The search concerns which of 10 crystals of two elements has a Young's modulus of 204.95 GPa to within 6.00 GPa. Candidates are evaluated one by one using PET-OMat-S in UPET 0.3.1.

For each candidate, the mean nearest-neighbour distance obtained in earlier calculations is summarised in the table below.

| candidate | structure | mean nearest-neighbour distance (Å) |
|---|---|---|
| TaCu | R-3m | 2.8016 |
| HfV | WC type | 2.9011 |
| Mg2Si | antifluorite | 2.7567 |
| Al3Cu | Cu3Au type | 2.7706 |
| SnSe | P4_2/mmc | 2.8411 |
| CoCu2 | fluorite | 2.3801 |
| Co3O4 | Fd-3m | 1.9327 |
| Mn2Pt | Immm | 2.6875 |
| GaSb | I-4m2 | 2.9063 |
| NbMo | Cmm2 | 2.7520 |

Earlier results for crystals of two elements show that a larger mean nearest-neighbour distance mostly goes with a lower Young's modulus, and this trend is used to guide the choice of candidates. The search begins with SnSe, for which a Young's modulus of 19.85 GPa is calculated. As the result is too low, Co3O4 is calculated next, its mean nearest-neighbour distance of 1.9327 Å being smaller. It yields 202.18 GPa. The target of 204.95 GPa is thus met by this crystal, and no further candidates were examined.